Finding a target ionisation energy among films with (100) faces that contain phosphorus

This entry searches 8 films with (100) faces that contain phosphorus for an ionisation energy of 6.1 eV, within 0.1 eV. Each candidate is calculated in turn with HSEsol in VASP. The geometries used here come from an earlier relaxation with PBEsol.

Earlier calculations give the band gap of each candidate. They are listed below.

```json
[
  {"candidate": "In2PN(100)", "crystal structure": "–", "film": "8 Å, P at the surface", "band gap (eV)": 1.60},
  {"candidate": "Sr2Zn2AsPF2(100)", "crystal structure": "–", "film": "8 Å, P at the surface", "band gap (eV)": 1.81},
  {"candidate": "Ca2ZrGeB2P2(100)", "crystal structure": "–", "film": "8 Å, Zr at the surface", "band gap (eV)": 0.45},
  {"candidate": "In4AsPN2(100)", "crystal structure": "–", "film": "8 Å, As at the surface", "band gap (eV)": 1.59},
  {"candidate": "NaZnP(100)", "crystal structure": "P4/nmm", "film": "10.0 Å", "band gap (eV)": 1.29},
  {"candidate": "PaSbP(100)", "crystal structure": "–", "film": "9 Å, P at the surface", "band gap (eV)": 0.35},
  {"candidate": "Al3Ga2As3P2(100)", "crystal structure": "Imm2", "film": "7.9 Å", "band gap (eV)": 1.73},
  {"candidate": "AlPS4(100)", "crystal structure": "I-4", "film": "11.1 Å", "band gap (eV)": 2.99}
]
```

For films with (100) faces that contain phosphorus, the band gap and the ionisation energy mostly rise together. Earlier results show this. The choice of the next candidate follows it. The search starts with Ca2ZrGeB2P2(100). The result is 3.5 eV. This is too low. A crystal with a larger band gap is next: Sr2Zn2AsPF2(100), with 1.81 eV. It gives 4.0 eV. The result is below the target. The next candidate should have a larger band gap. AlPS4(100), at 2.99 eV, gives 7.2 eV. This search ends with no crystal found. It used three runs. The wanted band gap is expected between 1.81 eV and 2.99 eV, based on the results and the search rule. The candidates not yet computed all fall outside that range. The best result is 7.2 eV, obtained for AlPS4(100).